Among 15 crystals of two elements, one with a mean nearest-neighbour distance of 1.96 Å (tolerance 0.03 Å) is sought. Candidates are calculated one after the other with MS-B86bl in VASP.

For all candidates, the mean atomic mass is known in advance. The values are as follows.

```
candidate,structure,mean atomic mass (u)
Al3Pt,P6_3/mmc,69.0
Al3Rh,P6_3/mmc,46.0
SiSn,P3m1,73.4
MgSe,rock salt,51.6
CaSe,CsCl type,59.5
TiCu7,Fm-3m,61.6
Al2Pd,P-62m,53.5
InAs,wurtzite,94.9
SiGe,P3m1,50.4
NiB,Cmcm,34.8
Bi2Te3,R-3m,160.2
FeSi2,P4/mmm,37.3
TaGe,Cmcm,126.8
BaBr2,fluorite,99.0
Nb4W5,P-3m1,143.4
```

Among crystals of two elements, a higher mean atomic mass has mostly gone together with a larger mean nearest-neighbour distance in earlier results. The search uses this as a guide.

The search begins with Al3Rh. Its calculated mean nearest-neighbour distance is 2.51 Å.

The result lies above the target. We therefore move to a lower mean atomic mass and calculate NiB (34.8 u), which yields 1.94 Å.

This crystal therefore meets the requirement, which completes the search.